To find the pressure at which HfPbSO2 (P4/mmm) has a density of 8.89 g/cm³ (within 0.04 g/cm³), calculations were run with PBE using CP2K 2026.2. Calculations exist at 0, 3, 6 and 12 GPa. Settings in between were not run.

The search starts at 0 GPa, where the result is 8.47 g/cm³.

So far the value is too low. It is known that pressure raises the density. This points to 3 GPa as the next setting, and the run there gives 8.69 g/cm³.

From a straight line through the last two points, the target lies at about 5.7 GPa. The run at 6 GPa, which is closest to that, gives 8.89 g/cm³.

The result is within the tolerance, so the search stops here.